**Searching films with (010) faces for a target minimum direct gap**

Which of these 14 films with (010) faces has a minimum direct gap of 2.487 eV, within 0.100 eV? We find out by running PBEsol in VASP 6.6.1 on one candidate at a time.

We know the mean nearest-neighbour distance of every candidate from earlier calculations. The table shows them.

| candidate | crystal structure | film | mean nearest-neighbour distance (Å) |
|---|---|---|---|
| Al3GaP4(010) | Cm | 3.9 Å | 2.29 |
| InBr(010) | Cmcm | 12.1 Å | 2.98 |
| YSc2AlInN5(010) | Imm2 | 6.9 Å | 2.18 |
| AlAuS3(010) | Cc | 22.5 Å | 2.30 |
| AlIn2SbAs2(010) | Imm2 | 4.3 Å | 2.56 |
| Ge2N2O(010) | Cc | 5.4 Å | 1.84 |
| BiSb3Te4Se2(010) | Cm | 4.2 Å | 2.70 |
| KCSN(010) | Pbcm | 13.1 Å | 1.71 |
| ZrHfO4(010) | Pmmn | 5.4 Å | 2.06 |
| Sn2Sb2Te5(010) | Cm | 12.4 Å | 2.90 |
| HfGeO4(010) | P2_1/m | 3.9 Å | 1.81 |
| GaIn3As2P2(010) | Cm | 4.2 Å | 2.43 |
| Mg2Zn2Te3S(010) | Cm | 6.4 Å | 2.48 |
| ZrTiPb2O6(010) | Amm2 | 16.0 Å | 2.03 |

We lean on a trend from earlier results. In films with (010) faces, the ones with a larger mean nearest-neighbour distance mostly show a smaller minimum direct gap, and that tells us where to look.

The first candidate is KCSN(010), which gives 4.150 eV. That is too high, so we pick a crystal with a larger mean nearest-neighbour distance: Al3GaP4(010), at 2.29 Å, which gives 2.215 eV. The linear estimate from our last two results points to a mean nearest-neighbour distance of about 2.21 Å. We take YSc2AlInN5(010), nearest at 2.18 Å, and get 0.848 eV. For YSc2AlInN5(010), the value drifts away from the target, which tells us mean nearest-neighbour distance is not the only thing that counts. We carry on with the search. Since we're below the target, we try HfGeO4(010), with its smaller mean nearest-neighbour distance of 1.81 Å. It gives 4.483 eV. A straight line through the last two results puts the target at a mean nearest-neighbour distance of about 2.01 Å. Of the crystals left, ZrTiPb2O6(010) comes nearest, at 2.03 Å, and gives 2.394 eV. This crystal meets 2.487 eV, and we need to look no further.